Using PBEsol in VASP, calculate the electronic permittivity of 8 crystals of space group Pm that contain oxygen one by one until one comes to 4.8 within 0.1. The candidates and their band gaps, known from earlier runs:

| candidate | band gap (eV) |
|---|---|
| Ba2SeSO6 | 3.69 |
| ZrHfGeSnO8 | 2.04 |
| ZrTiSi2O8 | 4.20 |
| Rb3NaLi4O4 | 2.28 |
| MgBe3O4 | 5.44 |
| HfSiGeSnO8 | 1.97 |
| Pb2SeSO6 | 2.92 |
| CaHfTiPbO6 | 2.70 |

Earlier results for crystals of space group Pm that contain oxygen show that those with a larger band gap mostly have a lower electronic permittivity. Used this to choose the next candidate.

First candidate: ZrTiSi2O8, electronic permittivity 2.7. Too low, so next a crystal with a smaller band gap: ZrHfGeSnO8 (band gap 2.04 eV), which gives 4.8. Match found: this is the crystal that was looked for. Search closed.